The volume per atom of CaMg2Sb2 (P-3m1) should come to 29.232 Å³, within 0.060 Å³. Calculations in UPET with PET-OMat-S show at which biaxial strain in the (0001) plane this happens. Runs are possible only at 0, +1, +2 and +3 %.

At 0 %, the first result is 28.883 Å³. With the value too low, the search turns to +2 %, because stretching a crystal usually gives it more volume. The run gives 29.659 Å³. By a straight line through the two latest runs, the target falls at about +0.9 %. The closest setting, +1 %, yields 29.273 Å³. The result is close enough to the target of 29.232 Å³. The search stops here.

Here are the runs, listed in the order in which they were carried out.

<table>
<tr><th>strain (%)</th><th>volume per atom (Å³)</th></tr>
<tr><td>0</td><td>28.883</td></tr>
<tr><td>2</td><td>29.659</td></tr>
<tr><td>1</td><td>29.273</td></tr>
</table>